This search looks for a basal-plane Drude plasma energy of 6.7 eV, within 0.1 eV, among 9 crystals of two elements. Each candidate is calculated in turn with PBEsol in the unnamed plane-wave code.

Earlier calculations give the Fermi velocity of each candidate, as listed below.

\begin{tabular}{lr}
\hline
candidate & mean Fermi velocity (×10⁵ m/s) \\
\hline
TaPt (P4/nmm) & 5.170 \\
TaPt (P4/mmm) & 6.312 \\
CuPd (R-3m) & 6.227 \\
TiN (P6\_3/mmc) & 4.850 \\
TaRh (P4/mmm) & 6.268 \\
AgPd (R-3m) & 6.651 \\
InAu2 (I4/mmm) & 11.239 \\
AuPd (R-3m) & 4.840 \\
TiN (NiAs type) & 4.073 \\
\hline
\end{tabular}

In earlier results for crystals of two elements, a higher Fermi velocity usually accompanies a higher basal-plane Drude plasma energy. Candidates are chosen with this in mind.

InAu2 is calculated first. The result is 8.3 eV. Since the value is above the target, we try AgPd, with a lower Fermi velocity of 6.651 ×10⁵ m/s. This gives 6.7 eV. It matches 6.7 eV within the tolerance. The search ends after two runs.